# Locating the biaxial strain in the (100) plane at which InPS4 (I-4) attains a given density

At what biaxial strain in the (100) plane does the density of InPS4 (I-4) reach 3.240 g/cm³, within 0.006 g/cm³? We answer this with PBEsol calculations in the unnamed plane-wave code. Runs are limited to -1.5, -0.75, 0, +0.75 and +1.5 %, and no intermediate settings are available.

Starting at +0.75 %, we obtain 3.144 g/cm³.

So far the value is too low. It is known that stretching a crystal usually lowers its density. The search therefore moves to 0 %, which gives 3.176 g/cm³.

From the last two runs, a linear estimate puts the target at roughly -1.50 %. The run at -1.5 %, the nearest available setting, gives 3.240 g/cm³.

The result is within the tolerance of the target value, so no further runs are needed.